**The minimum direct gap of AlBP2 (Pm) as a function of strain along [001] under uniaxial stress: work so far**

For AlBP2 (Pm), the task is to tune the strain along [001] under uniaxial stress until the minimum direct gap is 0.714 eV, within 0.006 eV. Each setting is calculated with PBE in VASP 6.6.1. Only the settings -1, -0.5, 0, +0.5 and +1 % are available for runs.

Our first calculation was done at 0 %. It gives 0.660 eV. The value is below the target. With only one point we cannot yet see the direction, so the next run was at −0.5 %, giving 0.691 eV. A linear estimate from the two most recent runs gives about −0.87 %. The nearest available setting is −1 %, which yields 0.717 eV. That meets the target of 0.714 eV within the tolerance, which ends the search after three runs.